Finding the strain along [100] under uniaxial stress that sets the volume per atom of TiV3Co4Si4 (Pm)

This search looks for the strain along [100] under uniaxial stress at which the volume per atom of TiV3Co4Si4 (Pm) comes to 12.364 Å³, within 0.007 Å³. Each run uses PET-OMat-S in UPET. Only the values -1.6, -0.8, 0, +0.8 and +1.6 % can be sampled in the calculations.

We start at -1.6 %. The result is 12.228 Å³. The value so far is too low. We know that stretching a crystal usually gives it more volume. The next run therefore used -0.8 %. It gave 12.261 Å³.

A straight line through the last two runs reaches the target at about +1.70 %. The nearest available setting is +1.6 %, which gives 12.363 Å³. This is within the tolerance of the target. The search ends here.